For ZnCoPb2S4 (P4/mmm), I searched for the pressure that gives a volume per atom of 22.66 Å³ within 0.07 Å³, using PBEsol in the unnamed code. The setting can only take the values 0, 1, 2 and 3 GPa.

The initial calculation at 0 GPa gives 24.09 Å³. The value so far is too high. Since pressure lowers the volume per atom, the next setting to try is 1 GPa, which gives 23.58 Å³.

Fitting a line through the last two results puts the target near 2.8 GPa. I ran the nearest setting, 3 GPa: 22.69 Å³. This meets the target within the tolerance. Total: three runs.